Runs with MACE-MPA-0 in MACE are used to find the share of Si replaced by Ge at which TaSi2 (P6_222) reaches a lattice parameter a of 4.87 Å. A deviation of up to 0.01 Å is accepted. The settings available for runs are 0, 16.7, 66.7, 83.3 and 100 %, and no others.

At 16.7 %, the first run yields 4.79 Å.

The value is too low. With one point the direction is unclear. At 0 %, the second run gives 4.76 Å.

A linear estimate from the last two runs points to about 61 %. We run at 66.7 %, the closest setting available. The result is 4.87 Å.

This is within the tolerance of the target, 4.87 Å. The search ends here, after three runs.